This entry records a search over pressure for AlBPN (P3m1). The target is a minimum direct gap of 1.629 eV, within 0.008 eV, and each run is an r2SCAN calculation in Quantum ESPRESSO 7.5. The geometries come from an earlier relaxation with PBEsol. The available runs cover 0, 2, 4 and 8 GPa and nothing in between.

The first run, at 0 GPa, gives 1.586 eV.
My first run used a setting at one end of the available range, and the value came out too low. That left only the settings on one side. I ran 4 GPa next, and it gave 1.672 eV.
From a straight line through the last two runs I expect the target near 2.0 GPa, so I go to 2 GPa, the closest available. The result is 1.630 eV.
That meets the target: at 2 GPa the value is 1.630 eV, reached after three runs.